Finding the biaxial strain in the (001) plane that gives MnCl2 (R-3m) a chosen band gap

The aim is to find the biaxial strain in the (001) plane at which MnCl2 (R-3m) has a band gap of 1.62 eV, within 0.01 eV. The runs use rVV10 in the unnamed plane-wave code. The possible settings are -3.6, -2.4, -1.2 and 0 %. Values between them were not calculated.

The search starts at -1.2 %. This gives 1.70 eV.

This is too high. One run does not show which way to go. A second run is made at -2.4 %. It gives 1.63 eV.

This is within the tolerance, and the search ended.